We want the biaxial strain in the (0001) plane that brings the density of Pt6Si2Ge (P-6) to 15.91 g/cm³, give or take 0.02 g/cm³. Calculations with PET-OMat-S, run in UPET 0.3.1, are used to find it. Runs can only be done at -1.5, 0, +1.5 and +3 %. Nothing in between is available.

Starting at 0 %, the result is 15.78 g/cm³.

Current result too low. Physically, stretching a crystal usually lowers its density. That points towards −1.5 %, which returns 15.92 g/cm³.

Inside the tolerance, so no further runs are needed. Two runs in all.

Exactly 15.91 g/cm³ would fall at about −1.39 %, interpolating between the runs.